Pressure as a means of fixing the minimum direct gap of InSe (R3m)

The question is at which pressure the minimum direct gap of InSe (R3m) comes to 1.821 eV to within 0.020 eV. It is answered by calculations with MGGAC in VASP. The structures used here come from an earlier relaxation carried out with r2SCAN+D3(BJ). The protocol allows calculations at 0, 2, 4 and 6 GPa and at no intermediate or further settings.

Run 1, at 2 GPa, gives 1.644 eV. This is too low. As the direction is not yet known, a second run is made at 0 GPa, giving 1.615 eV. The result moved away from the target, so the direction is reversed and 6 GPa is tried, yielding 1.869 eV. A straight line through the last two runs reaches the target at about 4.9 GPa. The nearest available setting is 4 GPa, which gives 1.747 eV. The search ends without a match. Settings 4 GPa and 6 GPa are adjacent, and their results bracket the target of 1.821 eV, yet both fall outside the tolerance. The closest is 6 GPa, giving 1.869 eV. Linear interpolation between them places the target at about 5.2 GPa.